# Screening crystals that contain zirconium by maximum zone-centre phonon frequency without LO shift

Among 11 crystals that contain zirconium, you look for a maximum zone-centre phonon frequency without LO shift of 412 cm⁻¹, with a tolerance of 10 cm⁻¹. The calculations run one by one in UPET 0.3.1 with PET-OMAD-S. The table below lists the volume per atom of each candidate, taken from earlier calculations.

| candidate | structure | volume per atom (Å³) |
|---|---|---|
| YZrN2 | R-3m | 12.8 |
| Zr2SiGeTe8 | Pmmm | 30.4 |
| Zr3Hf3N4 | C2/m | 13.9 |
| Zr3Hf3SiC2N3 | Cm | 13.1 |
| ZrVSi2 | Pmmm | 15.0 |
| ZrNb2RuSi4 | Pm | 15.1 |
| ZrPd2 | I4/mmm | 16.7 |
| ZrHf3N4 | Pm-3m | 11.5 |
| ZrTi4N5 | I4/m | 9.8 |
| Zr2Al3In3 | P-4m2 | 19.3 |
| CsRbZrI3Br3 | C2 | 38.4 |

Earlier results for crystals that contain zirconium show that a larger volume per atom mostly goes with a lower maximum zone-centre phonon frequency without LO shift. We use this to choose the next candidate. The first candidate is YZrN2, and its maximum zone-centre phonon frequency without LO shift comes out as 545 cm⁻¹. Since the value exceeds the target, Zr2Al3In3 comes next, with a larger volume per atom of 19.3 Å³. It gives 259 cm⁻¹. A linear estimate from the last two results points to a volume per atom near 15.8 Å³. The closest remaining candidate is ZrNb2RuSi4 (15.1 Å³), which yields 421 cm⁻¹. That matches the target of 412 cm⁻¹, and the search ends after three runs.